**Target strain normal to the plane of Zr2Ti2VN5 (R-3m) via control of biaxial strain in the (0001) plane**

This search determines the biaxial strain in the (0001) plane that brings the strain normal to the plane of Zr2Ti2VN5 (R-3m) to −0.94 %, within 0.20 %. Calculations use SevenNet-0 and are performed in SevenNet. Runs are available only at the following settings: -1.6, -0.8, +0.8 and +1.6 %.

The initial calculation at +1.6 % yields −1.82 %.

Because a crystal that is stretched in a plane usually gets thinner across it, and the value obtained so far is too low, the search moves to +0.8 %. This run gives −0.91 %.

The search is terminated: the tolerance is satisfied after two runs.

Interpolation between the runs gives exactly −0.94 % at about +0.826 %.